Looking through crystals that contain lead for the right formation energy

Target: a formation energy of -1.822 eV/atom, within 0.100 eV/atom, among 14 crystals that contain lead. Each candidate is calculated separately with PBE in VASP.

Here is the volume per atom for each candidate, taken from earlier calculations.

```
candidate,structure,volume per atom (Å³)
Nd2Al5Ni3Pb4,Cmcm,22.49
Zn2Hg2PbO5,C2/m,13.91
WSi2PbO8,Pm,11.73
Pb3P2N2,Pm,23.53
Cu2PbO2,I4_1/amd,15.59
Li4In2SnPb,R-3m,20.58
SnPbB2O6,R-3,12.56
Cd3PbSe4,R3m,32.24
Ni4PbP10,R3m,17.06
AuSn2Pb2,Aea2,28.37
GeSn2Pb3,P3m1,38.09
SiSn2Pb5,Pm,38.83
GePb2C,Cm,25.72
Sn2Pb2TeSe2S,P4/mmm,29.59
```

The choice leans on earlier results for crystals that contain lead, where a larger volume per atom has mostly meant a higher formation energy. First candidate: Ni4PbP10. Its formation energy comes out at -0.136 eV/atom. The result is above the target, so the next candidate should have a smaller volume per atom. WSi2PbO8 has 11.73 Å³ and comes out at -2.007 eV/atom. A straight line through the last two results puts the target at a volume per atom of about 12.26 Å³. Among the remaining candidates, SnPbB2O6 comes nearest, at 12.56 Å³. It gives -1.983 eV/atom. That's too low, so next is a crystal with a larger volume per atom: Zn2Hg2PbO5, at 13.91 Å³. It gives -0.683 eV/atom. Nothing found after four runs. The goal was -1.822 eV/atom, and the results point to a volume per atom somewhere between 12.56 Å³ and 13.91 Å³. No candidate left to try sits in that range. The nearest value came from SnPbB2O6, with -1.983 eV/atom.